### Target minimum direct gap of Ba3Nb2O8 (R-3m): scan over strain along [1-100] under uniaxial stress

Calculations with PW91 in SIESTA 5.4.2 were run for Ba3Nb2O8 (R-3m) to find the strain along [1-100] under uniaxial stress giving a minimum direct gap of 4.770 eV, within 0.004 eV. All structures used here had first been relaxed with r2SCAN. Only the settings 0, +1.5, +3 and +4.5 % were accessible to the calculations.

Starting at 0 %, the calculation returned 4.797 eV. The opening run sat at one end of the range of settings, and its result was too high. That left settings on one side only, and the run at +1.5 % that followed gave 4.771 eV. That result was close enough to 4.770 eV, so the search stopped after two runs.